# Finding the biaxial strain in the (0001) plane that gives Si5Sn3 (R3m) a chosen mean nearest-neighbour distance

The task is to find the biaxial strain in the (0001) plane at which Si5Sn3 (R3m) has a mean nearest-neighbour distance of 2.465 Å, to within 0.001 Å. The calculations use MACE-MPA-0 in MACE 0.3.16. Only the following settings are available for runs: 0, +0.8, +1.6 and +2.4 %.

We begin at +1.6 % and obtain 2.472 Å. Our current result is too high. We know that stretching a crystal usually moves its atoms apart, and this tells us to move to 0 %. There the value is 2.460 Å. A straight line through the last two runs reaches the target at about +0.67 %. The nearest available setting is +0.8 %, which gives 2.466 Å. Since this is within the tolerance, the search is finished after three runs.

For reference, all runs are collected in the following table in the order they were made.

| strain (%) | mean nearest-neighbour distance (Å) |
|---|---|
| 1.6 | 2.472 |
| 0 | 2.460 |
| 0.8 | 2.466 |